The question is which of 9 crystals that contain nitrogen has a mean nearest-neighbour distance of 1.89 Å, to within 0.01 Å. Candidates are calculated one after the other with PBE in GPAW 26.7.0. The following table gives the known mean atomic mass of each candidate.

```
candidate,mean atomic mass (u)
In3AsPN (Cm),77.4
Zr3Sn3N8 (R-3m),53.0
Fe3NiN (Pm-3m),48.0
Mg3N (P6_322),21.7
Y2InN3 (I4/mmm),55.8
MgSi2GeN4 (I-4),26.1
CrWSiN (Pmm2),69.5
Mg2PbN2 (P-3m1),56.8
Nb5MoN6 (Amm2),53.7
```

Earlier work on crystals that contain nitrogen links the mean atomic mass to the mean nearest-neighbour distance. Where the mean atomic mass is higher, the mean nearest-neighbour distance is mostly larger as well. This guides the selection.

The first candidate is Zr3Sn3N8. Its mean nearest-neighbour distance comes out as 2.12 Å. Since the result is too high, a candidate with a lower mean atomic mass is chosen. MgSi2GeN4 has a mean atomic mass of 26.1 u and gives 1.89 Å. This crystal meets the target of 1.89 Å within the tolerance. Two runs were needed in total.